## Which pressure gives the wanted volume per atom for AgBiO2 (P4mm)

I want the pressure at which the volume per atom of AgBiO2 (P4mm) reaches 13.983 Å³, within 0.060 Å³. I calculate it with PBE+D3(BJ) in GPAW 26.7.0. The available settings are 0, 1.5, 3, 4.5 and 6 GPa, and nothing in between.

First run, at 0 GPa: 15.188 Å³. Current result: too high. Because pressure lowers the volume per atom, the next setting is 3 GPa. It gives 14.471 Å³.

The last two points, joined by a straight line, put the target near 5.0 GPa. Closest available: 4.5 GPa. It gives 14.198 Å³. A straight line through the last two runs reaches the target at about 5.7 GPa. The nearest setting available is 6 GPa, which gives 13.962 Å³. This is close enough to 13.983 Å³. The search ends after four runs.